The aim is the biaxial strain in the (10-10) plane giving Cs3AgO (P6_3/mmc) an electronic permittivity of 5.530, within 0.010, found by PBEsol calculations in VASP. The computed data cover only the settings -3, -2, -1 and 0 %.

The search starts at 0 %, with 5.446. With the first run at the end of the range already too low, the remaining candidates lie on one side. Of these, −2 % comes next and gives 5.630. A straight line through the last two runs reaches the target at about −0.9 %, and the nearest available setting, −1 %, gives 5.536. The target of 5.530 is thus met within the tolerance.

A complete list of the runs, in the order made, follows.

```
strain (%)  electronic relative permittivity
0                                      5.446
−2                                     5.630
−1                                     5.536
```